The net spin moment per atom of ScTaCo2 (P4/mmm) is to be brought to 0.27 μB, within 0.01 μB, by adjusting the thickness of a film with (110) faces. All runs use r2SCAN+rVV10 in the unnamed code. All calculations start from geometries previously relaxed with PBE. Only the settings 6.5, 8.7, 10.9 and 13.1 Å are accessible to the calculations.

At 13.1 Å, the initial calculation yields 0.36 μB. An extreme setting was used for the first run, and the resulting value exceeded the target. The remaining settings all lie on one side of it. Of these, 8.7 Å came next and gave 0.27 μB. The value is sufficiently close to the target of 0.27 μB, and the search is complete after two runs.